Target: a mean nearest-neighbour distance of 2.713 Å for Sn2SeS (single layer), within 0.009 Å. I vary the share of S replaced by Te and calculate with LDA, using VASP 6.6.1. I have no settings other than 0, 25, 50, 75 and 100 % to work with.

Starting point 50 %. Result: 2.696 Å.

The result is too low. With only one point I do not know which way to move, so I run 75 %: 2.739 Å.

The results for 50 % and 75 % lie on either side of 2.713 Å, and these two settings are neighbours. Both are outside the tolerance, so the search stops here. 50 % comes closest, with 2.696 Å. A linear estimate gives 60 % for the target.